There are 14 candidates, all crystals of two elements. The goal is a transverse speed of sound of 2.354 km/s, with a tolerance of 0.100 km/s. Calculations use MACE-MPA-0 in MACE, one crystal at a time.

Each candidate has a volume per atom from earlier calculations. These are listed below.

| candidate | structure | volume per atom (Å³) |
|---|---|---|
| Ga2Au | antifluorite | 19.911 |
| Al4Ni3 | Cm | 13.059 |
| Ac3La | Cu3Au type | 43.266 |
| PtMo3 | Cu3Au type | 15.664 |
| CuRh | WC type | 13.309 |
| TiAg3 | P4/mmm | 17.741 |
| SnC7 | P-43m | 7.686 |
| NbIr3 | Cu3Au type | 15.203 |
| TaCr | Cmmm | 14.999 |
| NbSi2 | P6_222 | 14.680 |
| YZr3 | Cu3Au type | 25.050 |
| HfMn | CsCl type | 15.959 |
| ScAs | rock salt | 20.697 |
| TiCo | CsCl type | 13.270 |

For crystals of two elements, volume per atom and transverse speed of sound tend to move in opposite directions. Earlier results show a larger volume per atom mostly paired with a lower transverse speed of sound. This steers the choice. The opening candidate, SnC7, yields 4.724 km/s. The value lies above the target. A candidate with a larger volume per atom is needed. YZr3, at 25.050 Å³, gives 2.314 km/s. This is the crystal sought. The search ends after two runs.